Question: at which strain along [0001] under uniaxial stress does the transverse strain of LiBS2 (P3m1) reach 0.13 %, within 0.03 %? Calculations with rev-vdW-DF2 in CP2K answer it. The calculations can be done at -2, -1, +1 and +2 % and at no other setting.

The first run is at +1 %. It gives -0.12 %. Because a crystal that is stretched in one direction usually shrinks across it and the current value is too low, the next setting to try is -2 %. This yields 0.29 %. Draw a straight line through the last two results. It meets the target at roughly -0.8 %. Next run: -1 %, giving 0.13 %. The result is close enough to the target 0.13 %. No further run is needed.